We have 11 lead-doped crystals and want one whose maximum gap near the Fermi level is 1.491 eV, give or take 0.100 eV. The maximum gap near the Fermi level is calculated with r2SCAN+rVV10 in the unnamed plane-wave code, one candidate at a time.

Earlier calculations already give the distance to the site's neighbours of each candidate, listed below.

```
candidate	crystal structure	defect	mean distance to neighbours (Å)
Sb2Te2Se	R-3m	Pb-doped, cell of 35 atoms	3.110
Zn2AlCuTe4	I-42m	Pb-doped, cell of 40 atoms	2.966
GaCdSbS	R3m	Pb-doped, cell of 28 atoms	2.834
ZnS	P6_3mc	Pb-doped, cell of 32 atoms	2.714
CaTiGeO5	C2/c	Pb-doped, cell of 32 atoms	2.026
InS	Pnnm	Pb-doped, cell of 32 atoms	2.794
ScGa2InO6	P-3m1	Pb-doped, cell of 30 atoms	2.189
Sr4SnO6	R-3c	Pb-doped, cell of 44 atoms	2.194
ScTaO4	P2/c	Pb-doped, cell of 24 atoms	2.281
La2O3	P-3m1	Pb-doped, cell of 45 atoms	2.570
SrYCuSe3	Cmcm	Pb-doped, cell of 36 atoms	2.894
```

We lean on earlier results for lead-doped crystals, in which a larger distance to the site's neighbours mostly goes together with a smaller maximum gap near the Fermi level.

Starting with Pb-doped Sb2Te2Se, we get a maximum gap near the Fermi level of 0.262 eV. Since we fell short, the next candidate is Pb-doped ZnS, whose distance to the site's neighbours is smaller at 2.714 Å. It comes out at 1.525 eV. That matches the target of 1.491 eV, so this crystal is our answer and the search is done.